The aim was to find the biaxial strain in the (001) plane at which the mean nearest-neighbour distance of Fe2Ni (I4/mmm) reached 2.53 Å, within 0.01 Å. This was determined by calculations with MACE-MPA-0 in MACE. Only the settings -1.6, -0.8, 0, +0.8 and +1.6 % were open to calculation.

A first calculation at +0.8 % yielded 2.51 Å. It was known that stretching a crystal usually moves its atoms apart. As the value was too low, +1.6 % was chosen next, and it gave 2.53 Å. With this value inside the tolerance, the search was complete after two runs.